# Finding the thickness of a film with (001) faces that sets the surface energy of WGe2 (I4/mmm)

This search finds the thickness of a film with (001) faces for which the surface energy of WGe2 (I4/mmm) equals 1.42 J/m² within 0.01 J/m². Calculations: PBE, GPAW. We can only run the calculations at 4.1, 8.3, 12.4 and 16.6 Å.

First run: 8.3 Å, giving 1.44 J/m².

Above target. With only one run the direction is unclear, so we test 4.1 Å, which gives 1.42 J/m².

The value is close enough. The search ends after two runs.